Which share of Br replaced by I gives MgSnBr6 (single layer) a mean nearest-neighbour distance of 2.822 Å, within 0.010 Å? We address this with PET-OMat-S calculations in UPET. Calculations are available only at 0, 16.7, 66.7, 83.3 and 100 %.

We begin with 66.7 %, which gives 2.792 Å.
The result lies below the target. A second run at 83.3 % is needed to find the direction. It yields 2.829 Å.
The target, 2.822 Å, is thus met within the tolerance. In total the search took two runs.